Screening crystals that contain selenium for a target minimum direct gap

Among 11 crystals that contain selenium, one with a minimum direct gap of 2.57 eV within 0.09 eV is sought. PBE calculations in CP2K, one candidate at a time. Structures were relaxed beforehand with PBEsol.

Already known mean atomic mass per candidate:

| candidate | structure | mean atomic mass (u) |
|---|---|---|
| MgZn7Se8 | Pm | 69.61 |
| Zr3HfSe8 | Pmm2 | 90.33 |
| ZrSeO | P2_13 | 62.06 |
| Mg3Pb3SeS5 | P3m1 | 77.82 |
| ZrHf3Se8 | Amm2 | 104.87 |
| In5CuSe8 | P-42m | 90.67 |
| ZnCdBi4Se8 | C2 | 117.53 |
| Mg6TeSeS4 | P3 | 40.05 |
| PdPtSe4 | P2_1/c | 102.90 |
| Bi2SeO2 | I4/mmm | 105.79 |
| ZnCdSe2 | R3m | 83.93 |

Among crystals that contain selenium, those with a higher mean atomic mass have mostly had a smaller minimum direct gap in earlier results, which guides the search.

Candidate 1 is Zr3HfSe8, with a minimum direct gap of 0.41 eV.

Below the target, so a lower mean atomic mass is tried next. Mg6TeSeS4, at 40.05 u, gives 2.69 eV.

Above the target, so a higher mean atomic mass is tried next. ZrSeO, at 62.06 u, gives 2.61 eV.

Match found after three runs: this crystal meets 2.57 eV within tolerance.